## The shear modulus of crystals that contain tantalum: a screening study

Which of 12 crystals that contain tantalum has a shear modulus of 43.95 GPa, within 5.00 GPa? We calculate the shear modulus with PET-OMat-S+D3(BJ) in UPET, one candidate at a time.

From earlier calculations we already know the volume per atom of every candidate, as the following table shows.

| candidate | volume per atom (Å³) |
|---|---|
| TaGaCl8 (P2) | 28.177 |
| TaVO4 (R-3m) | 9.943 |
| TaAlCl8 (P2) | 28.141 |
| Ta3VO10 (P1) | 11.671 |
| TaFeSb (half-Heusler) | 17.057 |
| TaCu3SeS3 (R3m) | 20.115 |
| TaNb2PO10 (P-4) | 12.949 |
| YTaBr5Cl3 (P1) | 31.232 |
| TaNbP2 (C2) | 15.540 |
| YTaBr7Cl (P1) | 32.144 |
| TaRuSb (half-Heusler) | 19.213 |
| TaNbBi2 (C2) | 22.479 |

For crystals that contain tantalum, earlier results suggest that the shear modulus is mostly lower where the volume per atom is larger. We use this as a guide.

The search begins with TaAlCl8, for which the shear modulus is 3.81 GPa. The result is too low. Going to a smaller volume per atom leads us to TaCu3SeS3 (volume per atom 20.115 Å³), with a result of 26.74 GPa. A linear estimate from the last two results places the target near a volume per atom of 14.091 Å³. The nearest remaining candidate is TaNb2PO10 (12.949 Å³), which yields 44.85 GPa. The result is within the tolerance, so this is the crystal we were looking for.